## Finding the strain along [111] under uniaxial stress at which CdS (zinc blende) reached the transverse strain we wanted

We wanted to find the strain along [111] under uniaxial stress at which CdS (zinc blende) had a transverse strain of -0.200 %, give or take 0.050 %. For that we ran PBEsol in VASP. Only the settings -1.5, -0.75, +0.75 and +1.5 % are admissible for the calculations.

To begin with we ran at -0.75 %, and the result was 0.237 %. Since a crystal that is stretched in one direction usually shrinks across it, and our value was too high, we went to +0.75 % next. It came out at -0.234 %. This result was close enough to the target of -0.200 %, and the search ended after two runs. Interpolated between the runs, the exact value of -0.200 % sat at about +0.642 %.